**Determination of the biaxial strain in the (001) plane required for a target volume per atom in AlBN2 (Cm)**

The biaxial strain in the (001) plane at which the volume per atom of AlBN2 (Cm) reaches 8.737 Å³, within 0.020 Å³, was determined from PW91 calculations performed with SIESTA. No runs are possible at settings other than -1, -0.5, 0, +0.5 and +1 %.

A first run at 0 % gave 8.899 Å³.

The value obtained so far was too high. Since stretching a crystal usually gives it more volume, the search moved to -1 %, which gave 8.746 Å³.

Agreement within the tolerance was thereby reached after two runs, and the search was ended.